The question addressed here is what strain along [11-20] under uniaxial stress gives Ru (hcp) a uniaxial stress of 7.63 GPa, within 0.80 GPa. It is answered by a sequence of OFR2 calculations in VASP 6.6.1. Calculations are available only at the following settings: -1.5, -0.75, +0.75 and +1.5 %.

At -0.75 %, the initial calculation yields -4.12 GPa. So far the result is too low. It is known that more stretching needs more tensile stress. The search therefore moves to +0.75 %, which yields 3.85 GPa. A linear estimate based on the last two results places the target near +1.46 %. The closest setting that can be used is +1.5 %, and it yields 7.43 GPa. This is close enough to the target of 7.63 GPa to satisfy the tolerance. The search therefore ends, having required three runs.